At which strain along [110] under uniaxial stress does the phonon-limited hole mobility at 300 K across the stress of C (diamond) reach 5150.9 cm²/(V s), within 200.0 cm²/(V s)? This is answered by calculations with r2SCAN in VASP 6.6.1. Mobilities combine HSE06 bands (VASP) with GGA electron–phonon couplings (Quantum ESPRESSO). The admissible settings are -2.4, -1.6, -0.8 and 0 %, and no values between them are computed.

At 0 %, the starting point, the result is 2738.4 cm²/(V s). Since the first run sat at the end of the available range and fell short of the target, the remaining candidates all lie on one side. -0.8 % is taken next and yields 3382.2 cm²/(V s). A straight line through the last two points puts the target near -3.00 %. We run at -2.4 %, the nearest available setting, and obtain 6938.8 cm²/(V s). A straight line through the last two runs reaches the target at about -1.60 %. The nearest available setting is -1.6 %, which gives 5076.2 cm²/(V s). Since this value is within the tolerance, no further run is needed. In total, the search took four runs.